Finding the share of Pb replaced by Sn that gives LaPb3 (Cu3Au type) a chosen lattice parameter a

At which share of Pb replaced by Sn does the lattice parameter a of LaPb3 (Cu3Au type) reach 4.8905 Å, within 0.0100 Å? Calculations with MACE-MPA-0 in MACE 0.3.16 answer this. The choice is limited to 0, 33.3, 66.7 and 100 %, since runs are possible only there.

A first run at 0 % yields 4.9578 Å. At the first setting, which lies at one end of those available, the value is too high. It follows that the next candidate is 66.7 %. This run gives 4.8597 Å. Through the last two results, a straight line meets the target at about 46 %, so the next run is at 33.3 %. It gives 4.9100 Å. No setting meets the target of 4.8905 Å. It lies between the results for 33.3 % and 66.7 %, and the closer of these is 33.3 % with 4.9100 Å. Linear interpolation places the target near 46 %.